GeSnO4 (Cmmm): vary strain along [001] under uniaxial stress until the uniaxial stress is 9.01 GPa (tolerance 1.00 GPa). Calculated with PBEsol using GPAW 26.7.0. Runs are available only at -3, -1.5, +1.5 and +3 %.

Run 1, at +1.5 %: 4.82 GPa. Because more stretching needs more tensile stress, a value that is too low calls for a step toward +3 %. Run at +3 %: 9.18 GPa. The result is close enough to 9.01 GPa. Search ends. For reference: 9.01 GPa exactly at about +2.94 % (interpolated).